## Search among crystals of space group P3m1 for a crystal with a given elastic constant C33

Among 16 crystals of space group P3m1, we look for one with an elastic constant C33 of 705.72 GPa within 20.00 GPa, calculating candidates one at a time with PET-OMat-S in UPET 0.3.1. From earlier calculations, the candidates have the following volumes per atom.

```
candidate      volume per atom (Å³)
CdCuS2                        21.54
In3SbP2                       29.60
TaNbCr2C2                     11.99
ZrW3N4                        12.72
MgCdSeS                       26.50
LaScGaN3                      13.06
AlCuAg2                       15.80
Zn5HgSe2S4                    22.37
InAgAu3                       21.03
AlSbPN                        19.54
Mg4Te2SeS                     29.48
Al3CoNiIr                     12.62
TaW2CN2                       10.68
MnFePb4Te2Se4                 27.53
Al3CoNiRu                     12.41
ZnCoO2                        12.36
```

Among crystals of space group P3m1, a larger volume per atom has mostly gone with a lower elastic constant C33 in earlier results. The choice is guided by this.

We start with AlCuAg2, whose elastic constant C33 comes out as 166.75 GPa. This is too low, so a crystal with a smaller volume per atom follows: TaW2CN2 (10.68 Å³), which gives 697.92 GPa. This crystal matches the target of 705.72 GPa within tolerance and is the one sought, found after two runs.